Target: a minimum direct gap of 1.14 eV for InN (zinc blende), within 0.04 eV, to be reached by adjusting the thickness of a film with (110) faces. Runs use HSE06 in VASP. Relaxation was done separately, with PBE, ahead of these calculations. We can run at 3.6, 5.4, 7.1 and 8.9 Å, nothing in between.

At 3.6 Å the result is 2.02 eV. Result too high at the extreme setting used first. Only one side is left to try, starting with 5.4 Å: 1.45 eV. Not far enough yet. The next run, further along at 7.1 Å, gives 1.34 eV. The step helped but fell short. Continuing to 8.9 Å gives 1.15 eV. Target reached within the tolerance after four runs, so no further runs are needed.